The aim is a strain normal to the plane of -1.859 % for FeNi3 (I4/mmm), within 0.300 %, by changing the biaxial strain in the (001) plane. Each setting was calculated with EAM, using LAMMPS 22 Jul 2025. One thing to be aware of is that the setting cannot be varied freely. Runs are possible at -2.4, -1.2, +1.2 and +2.4 % and at no other values.

I started at -2.4 %, which gives 3.119 %. The current result is too high, and a crystal that is stretched in a plane usually gets thinner across it. Putting those two together, the next setting to try was +1.2 %. It gave -1.690 %. That is close enough to -1.859 %, so no further runs were needed.